The minimum optical phonon frequency of MgZnO2 (R-3m) as a function of strain along [0001] under uniaxial stress

At which strain along [0001] under uniaxial stress does the minimum optical phonon frequency of MgZnO2 (R-3m) come to 128 cm⁻¹, within 1 cm⁻¹? I answered this with PBE calculations in VASP. The available settings are 0, +1.5, +3 and +4.5 %. No runs are possible between or beyond these values.

I began with a run at 0 % and got 152 cm⁻¹. My first run used a setting at one end of the available range, and its value was already too high. That left only the settings on one side, so I ran +1.5 % next, which gave 143 cm⁻¹.

The last two runs put the target at about +4.0 % on a straight line. At +4.5 %, the nearest available setting, I got 128 cm⁻¹. Since this lies within the tolerance, no further runs were needed. The search took three runs in total.